For BaZrO3 (cubic perovskite), the question is which biaxial strain in the (111) plane yields a volume per atom of 15.40 Å³ within 0.03 Å³. Calculations with PBE, carried out in VASP 6.6.1, provide the answer. Calculations are available only at the following settings: -1, 0, +1 and +2 %.

Starting at 0 %, the result is 15.20 Å³.

The current value is too low, and the physics offers a clear guide here: stretching a crystal usually gives it more volume. Following this, the search turns to +1 %, where the value is 15.40 Å³. With the result now inside the tolerance, the search ends. It required two runs in all.